Which strain along [111] under uniaxial stress gives MnFe2Si (Heusler) a uniaxial stress of −3.995 GPa, within 0.900 GPa? Each run is a MACE-MPA-0 calculation in MACE 0.3.16. Calculations can be done at -2.4, -1.2, +1.2 and +2.4 % only.

Starting at +2.4 %, the result is 7.678 GPa.

So far the result is too high. Because more stretching needs more tensile stress, the search moves to +1.2 %. The result there is 4.048 GPa.

From a linear estimate, the target lies at about −1.5 %. Running the nearest setting, −1.2 %: −4.531 GPa.

That is near enough to −3.995 GPa, so the search ends after three runs.